## What biaxial strain in the (0001) plane brings the density of Ni7Si4 (P-6m2) to a target value

At what biaxial strain in the (0001) plane does Ni7Si4 (P-6m2) get a density of 6.988 g/cm³, within 0.007 g/cm³? Calculations with PBEsol in VASP answer that. Settings other than -0.5, 0, +0.5 and +1 % could not be run, so only those values are covered.

The first run, at 0 %, gives 7.084 g/cm³. So far the result is too high, and stretching a crystal usually lowers its density. That points to +1 %, and running it gave 6.985 g/cm³. With 6.985 g/cm³, the run at +1 % meets the target, and the search ends after two runs.